Which of 12 crystals of four elements has a maximum zone-centre phonon frequency without LO shift of 758.73 cm⁻¹, within 20.00 cm⁻¹? We calculate the maximum zone-centre phonon frequency without LO shift for one candidate at a time with LDA in SIESTA 5.4.2.

The mean atomic mass is already known for each candidate:

```
candidate   structure  mean atomic mass (u)
Mg2ZnAsP         P3m1                  44.0
HfSnSe2S2        P2/m                  86.5
Al4NiRhMo2       R-3m                  57.7
Cd2HgSeS2        P3m1                  94.8
YSc2InN4        I-4m2                  43.7
AlBPN            P3m1                  20.7
AlGaSbAs         P3m1                  73.3
AlGa3SbP3        P3m1                  56.4
Mg2ZnCdO4      P4/mmm                  36.3
GaInCu2O4       P-3m1                  47.0
LiAgGeN2        P-4m2                  43.1
AgBiPI            R3m                 118.7
```

Earlier results for crystals of four elements show that those with a higher mean atomic mass mostly have a lower maximum zone-centre phonon frequency without LO shift. This guides the choice.

First we calculate AgBiPI. The maximum zone-centre phonon frequency without LO shift is 252.68 cm⁻¹. Too low. We pick a candidate with a lower mean atomic mass, GaInCu2O4 (47.0 u). The result is 755.29 cm⁻¹. This crystal is the match. The search took two runs.